We search 16 crystals of space group Cmmm for one with a density of states near the Fermi level of 1.146 states/eV per atom, allowing 0.040 states/eV per atom either way. Each candidate is calculated on its own, with LDA in GPAW. Before these calculations, the crystal structures had been relaxed with a different method, PBEsol. For every candidate, the mean atomic mass is known in advance:

<table>
<tr><th>candidate</th><th>mean atomic mass (u)</th></tr>
<tr><td>TiTa3</td><td>147.7</td></tr>
<tr><td>MnCo2Pt5</td><td>143.5</td></tr>
<tr><td>TiNbGe2</td><td>71.5</td></tr>
<tr><td>TiIrO4</td><td>50.7</td></tr>
<tr><td>MnFe2Ni5</td><td>57.5</td></tr>
<tr><td>TiW</td><td>115.9</td></tr>
<tr><td>VRuO4</td><td>36.0</td></tr>
<tr><td>Fe3Co</td><td>56.6</td></tr>
<tr><td>Mn2InB2</td><td>49.3</td></tr>
<tr><td>Al4Co2PtRu</td><td>65.2</td></tr>
<tr><td>WMo3</td><td>117.9</td></tr>
<tr><td>TiMo</td><td>71.9</td></tr>
<tr><td>ZrTi2TaSi4</td><td>60.0</td></tr>
<tr><td>AlAg</td><td>67.4</td></tr>
<tr><td>TiMo3</td><td>83.9</td></tr>
<tr><td>AgPd3</td><td>106.8</td></tr>
</table>

To choose well, we use what earlier results show for crystals of space group Cmmm, namely that a higher mean atomic mass mostly comes with a higher density of states near the Fermi level.

We begin with TiW, and the result is 1.364 states/eV per atom. Since the result is too high, the next candidate should have a lower mean atomic mass. We take AgPd3 (106.8 u) and get 1.150 states/eV per atom. So this is the crystal we were looking for, and the search stops here after two runs.